**Finding the biaxial strain in the (001) plane at which SnGeSiC (Cm) reaches a given volume per atom**

At what biaxial strain in the (001) plane does the volume per atom of SnGeSiC (Cm) reach 17.9 Å³, to within 0.1 Å³? We answer this with calculations using PET-MAD-S 1.6 in UPET 0.3.1. Runs are available only at -3, -1.5, 0, +1.5 and +3 %, and no intermediate settings may be used.

Our first run is made at 0 %, and it gives 18.3 Å³.
So far the value is too high. Since stretching a crystal usually gives it more volume, the next setting should lie on the side that corrects this, and we therefore try -3 %, which gives 17.6 Å³.
A straight line through the last two runs reaches the target at about -1.7 %. The nearest available setting is -1.5 %, and it gives 17.9 Å³.
That is close enough to 17.9 Å³ to meet the tolerance, and the search is therefore finished.